Which of these 8 crystals that contain nitrogen has a band gap of 0.448 eV, give or take 0.070 eV? We work through them one by one with LDA runs in Quantum ESPRESSO. Structures come from an earlier relaxation with PBEsol. The candidates with their known mean atomic mass:

```
candidate    structure  mean atomic mass (u)
Zr4HfWN6            Pm                 67.61
ScAl5N6           P3m1                 21.99
Sc3Al2InN6        P3m1                 32.31
B3P2N           Cmc2_1                 18.06
AlIn2N3          I-4m2                 49.77
TaInN2O           C2/m                 67.96
Hf2Ti3SiCN3       Imm2                 58.27
TaCr3CN3          P3m1                 48.87
```

Earlier results for crystals that contain nitrogen show that those with a higher mean atomic mass mostly have a smaller band gap, which helps pick the next candidate.

The first run is Hf2Ti3SiCN3, giving 0.000 eV. Too low, so we chose AlIn2N3, with a lower mean atomic mass of 49.77 u. It gives 0.484 eV. That matches 0.448 eV within the tolerance, so this is our crystal.